Let us ask at what share of Ta replaced by Nb the lattice parameter c of TaN (WC type) equals 2.8804 Å, allowing a tolerance of 0.0006 Å. The answer comes from calculations with r2SCAN, made in VASP 6.6.1. Calculations are available only at the following settings: 0, 33.3, 66.7 and 100 %.

A first calculation at 100 % yields 2.8767 Å. A value that is too low at the very edge of the range leaves only one side to search. Of the settings on that side, 33.3 % comes next. It gives 2.8847 Å. By a linear estimate from the two latest runs the target lies at about 69 %, so the next run is made at 66.7 %, the nearest setting available. It gives 2.8808 Å. This is close enough to the target, and no further run is needed.